Task: find the biaxial strain in its plane at which the mean nearest-neighbour distance of Hf4PtTeSeS8 (single layer) reaches 2.5423 Å, within 0.0005 Å. Calculations with PET-OMat-S in UPET 0.3.1 answer this. Permitted settings for the runs are 0, +0.75, +1.5 and +2.25 %. Intermediate values are not available.

The first run, at 0 %, gives 2.5354 Å. The current value is too low, and stretching a crystal usually moves its atoms apart. The search therefore moves to +1.5 %. The result there is 2.5421 Å. The result lies within the tolerance, and no further runs are needed.